Among 13 crystals that contain lutetium, we want one whose minimum direct gap is 3.660 eV, within 0.100 eV. The minimum direct gap is calculated for each candidate in turn, with PBE in the unnamed code. For each candidate, the mean nearest-neighbour distance from earlier calculations is listed below.

```json
[
  {"candidate": "LuGaO3", "structure": "R3c", "mean nearest-neighbour distance (Å)": 2.0077},
  {"candidate": "LuNbSiGeO8", "structure": "I-4m2", "mean nearest-neighbour distance (Å)": 1.7762},
  {"candidate": "LuYAl2O6", "structure": "I-42m", "mean nearest-neighbour distance (Å)": 1.9721},
  {"candidate": "LuTlTeSe", "structure": "R3m", "mean nearest-neighbour distance (Å)": 3.0398},
  {"candidate": "LuGaO3", "structure": "Imm2", "mean nearest-neighbour distance (Å)": 2.0190},
  {"candidate": "Lu2Si2O7", "structure": "C2/m", "mean nearest-neighbour distance (Å)": 1.7474},
  {"candidate": "LuYTa2O8", "structure": "C2", "mean nearest-neighbour distance (Å)": 1.9687},
  {"candidate": "LuPO4", "structure": "I4_1/amd", "mean nearest-neighbour distance (Å)": 1.6783},
  {"candidate": "LaLuAl2O6", "structure": "P-3m1", "mean nearest-neighbour distance (Å)": 1.9558},
  {"candidate": "LuYAl6O12", "structure": "P1", "mean nearest-neighbour distance (Å)": 1.8399},
  {"candidate": "LuYAl2O6", "structure": "P4/mmm", "mean nearest-neighbour distance (Å)": 2.0023},
  {"candidate": "LuCuSeS", "structure": "I4_1md", "mean nearest-neighbour distance (Å)": 2.4825},
  {"candidate": "LaLuTa2S8", "structure": "Cm", "mean nearest-neighbour distance (Å)": 2.4453}
]
```

Earlier results for crystals that contain lutetium show that a larger mean nearest-neighbour distance mostly goes with a smaller minimum direct gap. We use that to guide the choice.

The first candidate is LuGaO3 (R3c), and its minimum direct gap comes out at 3.185 eV. Since the value is too low, we try LaLuAl2O6, which has a smaller mean nearest-neighbour distance of 1.9558 Å. Result: 3.615 eV. This crystal fits the requirement, which wraps up the search after two runs.